There are 10 films with (100) faces that contain silicon to choose from, and the goal is a work function of 4.914 eV within 0.050 eV. Candidates are calculated in turn with r2SCAN in the unnamed code. For each candidate, the mean nearest-neighbour distance from earlier calculations is as follows.

```
candidate	crystal structure	film	mean nearest-neighbour distance (Å)
Ni5Pd5Pt2Si5Ge3(100)	–	8 Å, Pt at the surface	2.3180
Y2AlSi2(100)	Immm	12.2 Å	2.6668
LaNiSi(100)	I4_1md	8.4 Å	2.5229
NiSi(100)	Pnma	7.8 Å	2.2579
ThCoSi3(100)	I4mm	12.4 Å	2.4022
TiSi(100)	–	11 Å, Ti at the surface	2.6263
NiPdSi2(100)	Pmn2_1	11.9 Å	2.3016
NbSiAs(100)	P4/nmm	8.7 Å	2.5738
CoAuSi2(100)	Pmn2_1	3.5 Å	2.2157
ZrHf2NbSi4(100)	–	11 Å, Nb at the surface	2.6062
```

Earlier results for films with (100) faces that contain silicon show that those with a larger mean nearest-neighbour distance mostly have a smaller work function. That guides the choice of the next candidate.

I started with NiPdSi2(100) and got a work function of 4.727 eV. To bring the value up, the next candidate has a smaller mean nearest-neighbour distance: NiSi(100) (2.2579 Å). The result is 4.911 eV. With this result inside the tolerance, the search is complete after two runs.